The question for TlPbI2Br (P4/mmm) is this: at which pressure does its density come to 6.1 g/cm³, within 0.1 g/cm³? Calculations with PET-MAD-S 1.6 in UPET will tell us. Here the choice is limited: a run can be performed at 0, 1.5, 3 and 6 GPa, and at no other setting.

At 0 GPa, the first calculation gives a value of 5.4 g/cm³. We know that pressure raises the density. With the current value too low, this points us toward 3 GPa, and the run there gives 6.0 g/cm³. Since this is within the tolerance of the target, the search ends at this point.